The goal is a bulk modulus of 137.81 GPa, within 4.00 GPa, among 12 crystals of space group Pm. Each candidate is calculated in turn, using PET-OMat-S+D3(BJ) in UPET. From earlier calculations, the mean nearest-neighbour distance of every candidate is already known:

| candidate | mean nearest-neighbour distance (Å) |
|---|---|
| Mg4Pb2I11Br | 2.9893 |
| Bi4SeS3Cl4 | 2.7441 |
| Bi4SbAs3Te6Se6 | 2.8849 |
| Al2GaInSb2As2 | 2.5541 |
| ScSb3Te5Se | 2.8769 |
| Mg2PbIBr5 | 2.8228 |
| Hf5GeN8 | 1.9994 |
| Mg3HgSe4 | 2.5742 |
| ScSb3Te4Se2 | 2.8651 |
| WMoTeS3 | 2.4508 |
| Mn2Cd4Te3Se3 | 2.6373 |
| Y3Al3Sb2N8 | 2.0034 |

The choice is guided by earlier results for crystals of space group Pm: where the mean nearest-neighbour distance is larger, the bulk modulus is mostly lower.

For Y3Al3Sb2N8, the first candidate, the result is 116.23 GPa.

Below target, so we choose a smaller mean nearest-neighbour distance. Hf5GeN8 (1.9994 Å) gives 138.39 GPa.

That matches the target of 137.81 GPa, and the search among crystals stops here.